Calculations with PBE in VASP were run to find the strain along [100] under uniaxial stress that brought the volume per atom of Ge2SnPb (P-4m2) to 31.574 Å³ within 0.020 Å³. No runs could be made outside the settings -0.75, 0, +0.75 and +1.5 %.

The search started at 0 %, which gave 31.696 Å³. Because stretching a crystal usually gives it more volume, and because the value so far was too high, the search continued with -0.75 %. This run gave 31.587 Å³. The tolerance was met, and the search ended here.